Find the share of N replaced by B that brings the lattice parameter a of Ti5C2N3 (C2/m) to 10.0190 Å within 0.0030 Å. Calculations use r2SCAN in the unnamed code. Calculations can only be run at the following settings: 0, 4.76, 11.11 and 16.67 %.

Starting at 11.11 %, the calculation gives 10.0470 Å. Since the result exceeds the target and one run gives no direction, we next try 16.67 % and obtain 10.0637 Å. A linear estimate from the last two runs puts the target near 1.8 %. We take the closest setting, 0 %, and obtain 10.0002 Å. A straight line through the two latest results meets the target near 4.9 %, so the next run is at 4.76 %: 10.0192 Å. This falls within the tolerance, which ends the search.

The following table sets out each run in turn, in the order in which the calculations were made.

| share replaced (%) | a (Å) |
|---|---|
| 11.11 | 10.0470 |
| 16.67 | 10.0637 |
| 0 | 10.0002 |
| 4.76 | 10.0192 |